### Finding the pressure that gives KTi2TaO6 (P4mm) a target density

We determine the pressure at which KTi2TaO6 (P4mm) has a density of 5.5 g/cm³. The tolerance is 0.1 g/cm³. Calculations use PBE as implemented in the unnamed code. Calculations are available only at 0, 5, 10 and 15 GPa.

We start at 0 GPa. This gives 4.8 g/cm³. The current result is too low. It is known that pressure raises the density. This points to 5 GPa, which yields 5.5 g/cm³. This is within the tolerance, so no further run is needed.